**Solution: choosing among crystals that contain sulfur by band gap**

Using PBE in the unnamed code, we calculate the band gap of 14 crystals that contain sulfur one by one until we find a band gap of 1.24 eV within 0.06 eV.

Previous calculations have already given the formation energy of all candidates, summarised below.

| candidate | structure | formation energy (eV/atom) |
|---|---|---|
| NiS | rock salt | −0.22 |
| La2TiCuS6 | Fm-3m | −1.28 |
| Ni2SeS | P-6m2 | −0.24 |
| LiSbS3 | R3c | −0.36 |
| InAuS3 | C2/c | −0.22 |
| CaS | rock salt | −2.17 |
| CdPbS2 | P3m1 | −0.49 |
| HfSn3S8 | I-42m | −0.48 |
| Zn6Be4Te6Se3S | Pm | −0.49 |
| MgCd2Se2S | I-4m2 | −0.84 |
| Zn3Pb3TeSe3S2 | P31m | −0.47 |
| Zn5SeS4 | R3m | −0.79 |
| Cd3Hg3Te2SeS3 | P31m | −0.36 |
| MoSnS4 | Imma | −0.43 |

For crystals that contain sulfur, earlier results suggest a simple rule: a higher formation energy usually means a smaller band gap. We let this rule steer the search.

Starting with Cd3Hg3Te2SeS3, we find a band gap of 0.00 eV. The result is below target, so MgCd2Se2S, with a lower formation energy of −0.84 eV/atom, is next. It gives 1.27 eV. This crystal matches the target of 1.24 eV, and the search ends after two runs.